This search varies the shear strain between [110] and [001] for Si (diamond). The target band gap is 0.906 eV, within 0.030 eV. Each run is a calculation with GLLB-SC in GPAW 26.7.0. The crystal structures were relaxed beforehand with HSE06, a different method. The choice of setting is limited to 0, +1.8, +3.6 and +5.4 %.

At 0 %, the first run gives 1.044 eV. The first run used a setting at one end of the range. Its value was too high. Only settings on one side remain. The next run uses +1.8 %. It gives 0.908 eV. At +1.8 %, the result is 0.908 eV. The target is met after two runs.